Searching crystals of space group Immm for a given minimum direct gap

The question addressed here is which of 8 crystals of space group Immm reaches a minimum direct gap of 2.80 eV, allowing a deviation of 0.07 eV. Candidates were calculated singly with TASK in GPAW 26.7.0. The geometries were taken from an earlier relaxation performed with r2SCAN. The following table gives the previously known mean atomic mass for every candidate.

<table>
<tr><th>candidate</th><th>mean atomic mass (u)</th></tr>
<tr><td>Sc2AlN3</td><td>26.5</td></tr>
<tr><td>Sc2TeS2</td><td>56.3</td></tr>
<tr><td>Zr2HfSiO8</td><td>43.1</td></tr>
<tr><td>AlGa2N3</td><td>34.7</td></tr>
<tr><td>AlIn2N3</td><td>49.8</td></tr>
<tr><td>Y2AlN3</td><td>41.1</td></tr>
<tr><td>HfSiSn2O8</td><td>47.7</td></tr>
<tr><td>LiC</td><td>9.5</td></tr>
</table>

Within crystals of space group Immm, the mean atomic mass and the minimum direct gap have mostly moved in opposite directions in earlier results, those with a higher mean atomic mass having a smaller minimum direct gap. The next candidate is chosen accordingly.

Starting with LiC, the result is 4.37 eV. As the result exceeds the target, the search moves to a higher mean atomic mass. The next candidate, Y2AlN3 (41.1 u), yields 2.13 eV. The last two results define a straight line. It reaches the target at a mean atomic mass of about 31.6 u. Among those left, AlGa2N3 is closest, at 34.7 u, and gives 2.81 eV. The result falls within the tolerance, so this crystal is the one that was looked for, and the search ends after three runs.